Among 8 crystals that contain lithium, we look for one with an effective hole mass of 0.23 mₑ, within 0.02 mₑ. Each candidate is calculated in turn with r2SCAN in the unnamed code.

Earlier calculations give the band gap of each candidate:

```json
[
  {"candidate": "Li9BiSb2", "structure": "Immm", "band gap (eV)": 0.96},
  {"candidate": "LiScRhSb", "structure": "F-43m", "band gap (eV)": 1.00},
  {"candidate": "LiNbS3", "structure": "R3c", "band gap (eV)": 1.08},
  {"candidate": "Li9SbAs2", "structure": "Immm", "band gap (eV)": 1.37},
  {"candidate": "LiLuRhSb", "structure": "F-43m", "band gap (eV)": 0.77},
  {"candidate": "Li9Sb2As", "structure": "Immm", "band gap (eV)": 1.17},
  {"candidate": "LiYRhSb", "structure": "F-43m", "band gap (eV)": 0.86},
  {"candidate": "Li2TaNbO6", "structure": "R3", "band gap (eV)": 4.06}
]
```

For crystals that contain lithium, previous calculations show a trend: the band gap and the effective hole mass mostly rise together. A larger band gap therefore suggests a larger effective hole mass.

The first candidate is LiNbS3, with an effective hole mass of 0.82 mₑ.

Since the value exceeds the target, LiLuRhSb follows, with a smaller band gap of 0.77 eV. It yields 0.23 mₑ.

With a value this close to the target of 0.23 mₑ, this crystal is the answer, found after two runs.